For MoS2 (single layer), the strain along a shortest lattice vector under uniaxial stress is to be found at which the electron affinity equals 3.602 eV within 0.007 eV. To this end, a series of calculations is performed in GPAW with PBE0@PBE. Prior to these calculations, the crystal structures were relaxed with PBE. Runs were possible at -0.5, 0, +0.5 and +1 % only, and the discussion below is confined to these settings.

The first calculation, at +0.5 %, gives 3.659 eV. Because the value is too high and one run does not show which way to move, a second setting, +1 %, is tried. The result there is 3.692 eV.

From the last two runs, a linear estimate gives about -0.36 %. Of the available settings, -0.5 % lies closest, and it yields 3.590 eV. The results at -0.5 % and +0.5 % lie on either side of the target. Accordingly, 0 % is calculated next, giving 3.624 eV. The results for the adjacent settings -0.5 % and 0 % bracket the target of 3.602 eV, and no setting lies between them. Since neither result is within the tolerance, the search concludes without success. The best available setting is -0.5 %, which gives 3.590 eV, while linear interpolation places the target at about -0.32 %.